In-plane stress of NbW3CN3 (Cm) as a function of biaxial strain in the (001) plane

Which biaxial strain in the (001) plane gives NbW3CN3 (Cm) an in-plane stress of 11.1 GPa, within 2.0 GPa? Runs with PBE in Quantum ESPRESSO settle it. The available settings are -3, -1.5, +1.5 and +3 %, and no others can be run.

Starting at +3 % gives 21.7 GPa. The value so far is too high. Since more stretching needs more tensile stress, the next setting is +1.5 %. It gives 11.5 GPa. Close enough to the target. Search finished after two runs.